At which pressure does the density of Zr2Hf2CN3 (P3m1) come to 10.27 g/cm³, within 0.01 g/cm³? This is determined here by calculations with PET-OMat-S, carried out in UPET. Runs can be performed at 0, 1.5, 3 and 4.5 GPa, and at no settings in between.

The search begins at 0 GPa, with a result of 10.11 g/cm³.

At this point the result is too low. It is known that pressure raises the density. This points the search toward 1.5 GPa, where the value is 10.18 g/cm³.

A linear estimate from the last two results places the target near 3.4 GPa, so the next run is at 3 GPa, the closest available setting. It yields 10.24 g/cm³.

The last step went in the right direction but not far enough, so the next run is at 4.5 GPa, further on. It gives 10.31 g/cm³.

Both neighbouring settings, 3 GPa and 4.5 GPa, miss the tolerance, although the target of 10.27 g/cm³ lies between their results. The search therefore reports 3 GPa as the closest, with 10.24 g/cm³. Interpolating linearly between the two results gives an estimate of about 3.6 GPa.

Each run mentioned above appears in the table that follows, in the order in which it was performed.

```
pressure (GPa)  density (g/cm³)
0                         10.11
1.5                       10.18
3                         10.24
4.5                       10.31
```